### Searching crystals of three elements for a chosen transverse speed of sound

The question here is which of 11 crystals of three elements has a transverse speed of sound of 1.705 km/s, within 0.090 km/s. The transverse speed of sound is calculated one candidate at a time with PET-MAD-S 1.6 in UPET.

The following table shows the volume per atom of the candidates, which is known from earlier calculations.

| candidate | structure | volume per atom (Å³) |
|---|---|---|
| Nb6SnPb | Pm-3 | 19.0 |
| Sc5InN6 | C2/m | 11.5 |
| Lu2ScTl9 | P-3m1 | 25.3 |
| KClF2 | R-3m | 17.3 |
| ZrTaSi2 | R-3m | 17.9 |
| ZrW2N3 | Cmc2_1 | 10.8 |
| GeSn5N8 | R-3m | 12.6 |
| Zn6Sb3As | R-3m | 23.5 |
| AgPN2 | I-42d | 11.1 |
| Zn2TeSe | P3m1 | 25.6 |
| Pb5Te4S | I4/mmm | 33.5 |

Earlier results for crystals of three elements show that those with a larger volume per atom mostly have a lower value of the transverse speed of sound. This was used to guide the choice of candidates. For the first candidate, AgPN2, the calculated transverse speed of sound is 3.540 km/s. The value is too high. The next choice is therefore Zn6Sb3As, which has a larger volume per atom of 23.5 Å³, and its result is 1.617 km/s. The result is within the tolerance, which means this crystal is the answer, found after two runs.